**The pressure required for a chosen volume per atom in Si3Ge5 (P3m1)**

Our task is to locate the pressure that brings the volume per atom of Si3Ge5 (P3m1) to 21.39 Å³, within 0.08 Å³, by means of PBE calculations in GPAW 26.7.0. Calculations are available only at the following settings: 0, 2, 4 and 6 GPa.

Starting at 0 GPa, we obtain 22.52 Å³.

As the value found so far is too high and pressure lowers the volume per atom, the search continues with 2 GPa. The result at this setting is 21.93 Å³.

Drawing a straight line through the two most recent points, we expect the target at roughly 3.8 GPa. The closest setting we can use is 4 GPa. It gives 21.42 Å³.

The result is within the tolerance, so the target of 21.39 Å³ is met and no further runs are needed.